Of 12 films that contain molybdenum, I want the one whose surface energy is 1.819 J/m², within 0.050 J/m². Calculations with PET-OMat-S in UPET 0.3.1 are done for one candidate at a time.

The mean nearest-neighbour distance of each candidate is known from earlier calculations and is listed below.

```
candidate,crystal structure,film,mean nearest-neighbour distance (Å)
Ti3MoN2(100),Imm2,8.2 Å,2.028
NbWMo2(010),Cmmm,4.5 Å,2.593
Ta2W3Mo(010),Cmm2,4.5 Å,2.625
TiCu2Mo(010),Pmn2_1,9.6 Å,2.505
TaW2Mo2(100),C2/m,6.5 Å,2.626
VCo2MoSi2(100),Pmn2_1,3.5 Å,2.340
WMoSi4(010),Cmmm,3.9 Å,2.518
Ta2WMoSi8(010),Cmm2,8.0 Å,2.551
W2MoSi4Ge2(001),C2,6.7 Å,2.552
MoP(11-20),WC type,4.8 Å,2.389
NbCr2MoN2(110),P4mm,6.4 Å,1.994
Nb2MoSi6(001),C222,13.1 Å,2.556
```

The choice is guided by earlier results for films that contain molybdenum. In these, crystals with a larger mean nearest-neighbour distance mostly also have a higher surface energy.

First candidate: NbCr2MoN2(110), with a surface energy of 1.686 J/m². That is too low, so the next candidate should have a larger mean nearest-neighbour distance: Ti3MoN2(100), with 2.028 Å. It gives 1.799 J/m². With this, the crystal that meets the target of 1.819 J/m² is found, and the search ends.